Which of 15 crystals of space group R-3 has a density of 2.28 g/cm³, within 0.20 g/cm³? You calculate the density for one candidate at a time with PBE in VASP 6.6.1. For each candidate you already know the mean atomic mass, as listed here.

| candidate | mean atomic mass (u) |
|---|---|
| MgCu2Si2O6 | 27.6 |
| CaLi2Si2O6 | 18.7 |
| CrNiC2O6 | 23.1 |
| FeNiC2O6 | 23.5 |
| Sc2SnPbO6 | 51.2 |
| MgRuO3 | 34.7 |
| Y6WO12 | 47.9 |
| NiMo6Se8 | 84.4 |
| Mo6PbS8 | 69.3 |
| Ba2ScTaS6 | 69.3 |
| ZnIn2GeO6 | 46.4 |
| TiZnO3 | 32.2 |
| TaSn2BiO6 | 72.3 |
| Ba2LaIrO6 | 70.2 |
| ZnSiCl6 | 38.3 |

Earlier results for crystals of space group R-3 show that a higher mean atomic mass mostly goes with a higher density. We use this to choose the next candidate.

The search begins with Sc2SnPbO6. The calculation yields a density of 5.83 g/cm³.

The result lies above the target. You move to a lower mean atomic mass and pick CaLi2Si2O6 (18.7 u), which yields 2.32 g/cm³.

That matches the target of 2.28 g/cm³, and the search ends after two runs.